**Which of the crystals that contain selenium has the wanted band gap**

There are 14 crystals that contain selenium to choose from. We want one whose band gap is 0.92 eV, to within 0.05 eV. The band gap is calculated for each candidate in turn, with CP2K at the PBE+D4 level. Before these calculations, all structures had been relaxed with PBE.

The mean atomic mass is already known for every candidate. It is listed below.

| candidate | structure | mean atomic mass (u) |
|---|---|---|
| Ga2Se3 | Cc | 75 |
| Zn4CdSe5 | I-4m2 | 77 |
| HgCdSe2 | P3m1 | 118 |
| Ga4SeS5 | P1 | 52 |
| AlInHgSe2S2 | C2 | 81 |
| Li2Se3C | C2/m | 44 |
| Zn5Se3S2 | I-4m2 | 63 |
| MgCd5Se3S3 | P3m1 | 77 |
| Zn2Hg2Te3Se | Pm | 124 |
| AlInHgTe2Se2 | C2 | 108 |
| InBiSeO2 | I4mm | 87 |
| LaSe | rock salt | 109 |
| Ga2Se2S | P1 | 66 |
| In2Se3 | Ia-3 | 93 |

Earlier results for crystals that contain selenium show a trend. Those with a higher mean atomic mass mostly have a smaller band gap. We use this to guide the choice.

Candidate 1 is In2Se3. It gives 0.00 eV. Since the value is too low, we look for a lower mean atomic mass. Ga4SeS5 has 52 u. It gives 1.32 eV. Drawing a straight line through the last two results gives a mean atomic mass of about 64 u. We pick Zn5Se3S2, whose mean atomic mass of 63 u is closest. It gives 1.41 eV. The result for Zn5Se3S2 moved away from the target, against the rule of thumb. So the mean atomic mass is not all that matters. Since the value is too high, we look for a higher mean atomic mass. InBiSeO2 has 87 u. It gives 0.00 eV. From a linear estimate, the target sits at a mean atomic mass of about 71 u. Ga2Se3 (75 u) is the closest candidate left. We get 0.95 eV. This is the crystal the search was after. It took five runs to find it.